# Locating the biaxial strain in the (010) plane that yields a desired in-plane stress for Sb4Te3Se3 (Pmn2_1)

This section locates the biaxial strain in the (010) plane at which the calculated in-plane stress of Sb4Te3Se3 (Pmn2_1) equals -0.798 GPa, within 0.070 GPa. All runs use PBE+D3(BJ) in VASP 6.6.1. No setting other than -1, -0.5, +0.5 and +1 % can be sampled.

The first run, at -0.5 %, gives -0.378 GPa. The value obtained so far is too high. It is known that more stretching needs more tensile stress, so the search moves to -1 % and obtains -0.761 GPa. No further adjustment is required, as this result meets the tolerance.